The aim is to find the pressure at which the lattice parameter c of ZnCdSeS (P3m1) reaches 13.468 Å, within 0.010 Å. This is determined by calculations with PBE in VASP. Runs are restricted to the settings 0, 1, 2 and 4 GPa.

At 0 GPa, the first run yields 13.591 Å.

At this stage the result was too high. It is known that pressure usually shortens the lattice parameters. Accordingly, the search moved to 2 GPa, where the calculated value was 13.467 Å.

This result lies within the tolerance, and the search ended.